# Search among crystals of three elements for a target longitudinal speed of sound

The aim is to identify which of 9 crystals of three elements has a longitudinal speed of sound of 8.471 km/s within 0.100 km/s. Candidates are calculated one after another with LDA in the unnamed plane-wave code. Earlier calculations provide the mean nearest-neighbour distance for each candidate. These values are collected below.

| candidate | mean nearest-neighbour distance (Å) |
|---|---|
| Y2Te2S (P-6m2) | 2.84 |
| YScO3 (R-3) | 2.08 |
| Li8TiO6 (P6_3cm) | 1.87 |
| Nb2MoN3 (Cmcm) | 2.16 |
| Al2CoCu (Cmmm) | 2.41 |
| ZrSi3O8 (Cmmm) | 1.80 |
| ReMoO6 (P4/mmm) | 1.86 |
| MgGeO3 (R-3) | 1.88 |
| CrAuO2 (C2/m) | 1.98 |

Candidates are selected using a trend found in earlier results for crystals of three elements: those with a larger mean nearest-neighbour distance mostly have a lower longitudinal speed of sound.

The search starts with Y2Te2S, which gives 3.992 km/s. This result is below the target, so a crystal with a smaller mean nearest-neighbour distance is taken next: YScO3, whose mean nearest-neighbour distance is 2.08 Å. It gives 7.482 km/s. A linear estimate from the last two results places the target near a mean nearest-neighbour distance of 1.86 Å. The closest remaining candidate is ReMoO6, at 1.86 Å, which yields 8.458 km/s. With this result inside the tolerance, the crystal is identified as the one sought, after three runs.